The pressure that gives Ba3ZrSn2O9 (P4/mmm) a chosen band gap

The task is to find a pressure for Ba3ZrSn2O9 (P4/mmm). At that pressure, the band gap should be 3.75 eV, within 0.03 eV. Calculations with HSE06@PBE in GPAW 26.7.0 answer this. The structures came from an earlier relaxation. That relaxation used PBEsol. The settings at which a calculation may be performed are restricted to 0, 2, 4, 6 and 8 GPa.

At 0 GPa, the first run yields 3.12 eV.

An end setting was tried first, and the value was too low. The remaining settings all lie on one side of it. Next comes 4 GPa, which gives 3.44 eV.

Draw a straight line through the last two results. It meets the target near 7.9 GPa. The closest setting is 8 GPa, which gives 3.74 eV.

This is within the tolerance. The search ends here.